**A worked example: strain along [1-100] under uniaxial stress and the volume per atom of Si3Ge2Sn (P3m1)**

Our question: at what strain along [1-100] under uniaxial stress does the volume per atom of Si3Ge2Sn (P3m1) reach 22.363 Å³, within 0.020 Å³? We answer it with LDA calculations in CP2K 2026.2. The available settings are 0, +0.75, +1.5 and +2.25 %. No values in between can be computed here.

Our starting point is 0 %. There the value is 22.273 Å³. So far the value is too low. Since stretching a crystal usually gives it more volume, the search moves to +1.5 %. That run gives 22.464 Å³.

A linear estimate from the last two runs puts the target near +0.71 %. We take the closest setting we have, +0.75 %. The result is 22.356 Å³. This is within the tolerance, and the search ends. In total we made three runs.